The search covers 12 crystals that contain zinc, with the aim of finding a minimum direct gap of 7.2 eV (tolerance 0.1 eV). Candidates were calculated one after another with r2SCAN+D3(BJ) in GPAW. The structures used in these calculations had previously been relaxed with PBEsol.

The following table lists the known mean atomic mass of each candidate.

```
candidate     structure  mean atomic mass (u)
LiZnAlF6           P312                  23.7
MgZnO2             R-3m                  30.4
MgZnO2             Pmm2                  30.4
ZnO         zinc blende                  40.7
MgZnPI             P3m1                  61.9
ZnCdSn2O6            R3                  51.1
Cu2ZnSnS4         I-42m                  54.9
ZnCdGe2O6            R3                  41.9
ZnO           rock salt                  40.7
Zn3Cd3Se5S         P3m1                  80.0
ZnCdTeSe           P3m1                  96.1
ZnCdSeS            P3m1                  72.2
```

For crystals that contain zinc, earlier results indicate that the minimum direct gap tends to be smaller when the mean atomic mass is higher. This was used to select the next candidate.

The first candidate is ZnCdGe2O6, with a minimum direct gap of 2.7 eV.

The value lies below the target. LiZnAlF6, whose mean atomic mass is lower at 23.7 u, was calculated next and gives 7.2 eV.

The result matches the target of 7.2 eV within the tolerance, so this is the crystal sought.